## Screening films that contain aluminium by band gap

Of 14 films that contain aluminium, we looked for one with a band gap of 1.319 eV to within 0.100 eV, calculating the band gap with PBEsol in VASP for one candidate at a time. The mean nearest-neighbour distance of each candidate was known from earlier calculations:

\begin{tabular}{lrrr}
\hline
candidate & crystal structure & film & mean nearest-neighbour distance (Å) \\
\hline
Al2SbP(11-20) & P3m1 & 12.3 Å & 2.4262 \\
AlGaAsN(11-20) & P3m1 & 3.5 Å & 1.9555 \\
Al3SbPN(010) & Cm & 7.3 Å & 2.0733 \\
Al3In2P5(11-20) & R3m & 8.0 Å & 2.3902 \\
Sc2AlGa3N6(10-10) & P31m & 9.9 Å & 1.9199 \\
AlIn3N4(11-20) & P3m1 & 8.6 Å & 2.0146 \\
AlCu(110) & P4/mmm & 10.0 Å & 2.5556 \\
AlAuSn2(11-20) & P-3m1 & 9.0 Å & 2.7041 \\
AlIn2Cu3O6(100) & C2/m & 10.1 Å & 1.8825 \\
Y2ScAlO6(11-20) & P-6m2 & 7.0 Å & 1.9632 \\
AlGaCu2O4(10-10) & P-3m1 & 12.6 Å & 1.8653 \\
Al2O3(11-20) & R3m & 9.1 Å & 1.8015 \\
Al3Ni2Cu(010) & Cmmm & 6.1 Å & 2.4586 \\
Al2Co(001) & I4/mmm & 8.3 Å & 2.4783 \\
\hline
\end{tabular}

For films that contain aluminium, a larger mean nearest-neighbour distance had mostly come with a smaller band gap in earlier results, so the search followed that trend.

We started with Al2O3(11-20), which gave 3.322 eV. Too high: the next choice was Al3In2P5(11-20), whose mean nearest-neighbour distance was larger at 2.3902 Å. The result was 1.284 eV. It met the target of 1.319 eV, so no further crystals were examined.